# Which shear strain between [010] and [001] gives Sn6C5 (C2/m) the mean nearest-neighbour distance I wanted

I wanted to find the shear strain between [010] and [001] at which Sn6C5 (C2/m) has a mean nearest-neighbour distance of 2.357 Å, give or take 0.001 Å, and used PET-OMat-S in UPET 0.3.1 to get there. The only settings I can do runs at are 0, +2.25, +4.5 and +6.75 %.

My first run was at 0 %, which gives 2.367 Å.
With the first run placed at one end of the range of settings and its result too high, all remaining candidates lie on a single side. Among them, +4.5 % comes next, and it gives 2.357 Å.
That meets the target within the tolerance, after two runs.